Using VASP 6.6.1 with PBE+U, we calculate the lattice parameter a of 11 crystals with the spinel structure that contain oxygen, one at a time, looking for a value of 8.93 Å within 0.05 Å. The table below lists the mean atomic mass of each candidate, which is already known.

```json
[
  {"candidate": "MnTl2O4", "mean atomic mass (u)": 75.4},
  {"candidate": "Mn2InO4", "mean atomic mass (u)": 41.2},
  {"candidate": "Cr2AgO4", "mean atomic mass (u)": 39.4},
  {"candidate": "Mn2GaO4", "mean atomic mass (u)": 34.8},
  {"candidate": "MnGa2O4", "mean atomic mass (u)": 36.9},
  {"candidate": "MnAl2O4", "mean atomic mass (u)": 24.7},
  {"candidate": "MnIn2O4", "mean atomic mass (u)": 49.8},
  {"candidate": "GeNi2O4", "mean atomic mass (u)": 36.3},
  {"candidate": "VHg2O4", "mean atomic mass (u)": 73.7},
  {"candidate": "Ti2CoO4", "mean atomic mass (u)": 31.2},
  {"candidate": "BeCo2O4", "mean atomic mass (u)": 27.3}
]
```

For crystals with the spinel structure that contain oxygen, previous calculations suggest that the mean atomic mass and the lattice parameter a tend to rise together. We choose the next candidate on that basis. For MnIn2O4, the first candidate, the calculated lattice parameter a is 9.17 Å. The value lies above the target, and the next choice is therefore Mn2InO4, with a lower mean atomic mass of 41.2 u. Its result is 8.92 Å. This crystal meets the requirement, so no further candidates need to be checked.